Finding the pressure at which TiTaAl2 (Pmmm) reaches a target volume per atom

At which pressure the volume per atom of TiTaAl2 (Pmmm) comes to 16.29 Å³, within 0.03 Å³, is settled here by calculations with SevenNet-0 in SevenNet 0.13.0. Within this work, runs are possible at 0, 1.5, 3 and 6 GPa and at no other settings.

The first run, at 0 GPa, gives 16.46 Å³. It is known that pressure lowers the volume per atom. With the present value too high, the next run therefore uses 1.5 GPa, which yields 16.29 Å³. With this value inside the tolerance, the search is complete after two runs.